The exercise asked at which strain along [010] under uniaxial stress the volume per atom of Ge2Sn2TeSe3 (Pm) reached 26.816 Å³, within 0.010 Å³. Calculations with rev-vdW-DF2 in Quantum ESPRESSO were used to answer it. Runs could be carried out only at -0.8, 0, +0.8 and +1.6 %, so the search was restricted to these settings.

At +0.8 %, the first calculation gave 26.974 Å³. At this stage the value was too high. It is known that stretching a crystal usually gives it more volume. The search therefore continued with -0.8 %, and the result was 26.810 Å³. This was within the tolerance of the target, and the search ended after two runs.